Calculations with rSCAN in VASP are run on 14 crystals of space group R-3, one after the other, until one has a band gap of 4.590 eV within 0.200 eV. Structures were taken from an earlier relaxation with PBEsol. For each candidate, the mean atomic mass is known in advance. The values are:

| candidate | mean atomic mass (u) |
|---|---|
| MgGeO3 | 29.0 |
| BaBiO3 | 78.9 |
| Mg6TeSeO12 | 27.2 |
| NaBiO3 | 56.0 |
| SnPb6Se7 | 136.8 |
| La2AlGaO6 | 47.1 |
| AgBiO3 | 73.0 |
| LiNbO3 | 29.6 |
| SnPb6Te7 | 161.1 |
| CaZnC2O6 | 22.5 |
| SnPb6S7 | 113.3 |
| Si | 28.1 |
| Ge | 72.6 |
| VTlO3 | 60.7 |

Earlier results for crystals of space group R-3 show that those with a higher mean atomic mass mostly have a smaller band gap. This guides the choice.

1. We start with NaBiO3, which gives 1.567 eV.
2. This is too low. A crystal with a lower mean atomic mass is next: CaZnC2O6, with 22.5 u. It gives 4.713 eV.

This meets the target. CaZnC2O6 gives 4.713 eV. The search took two runs.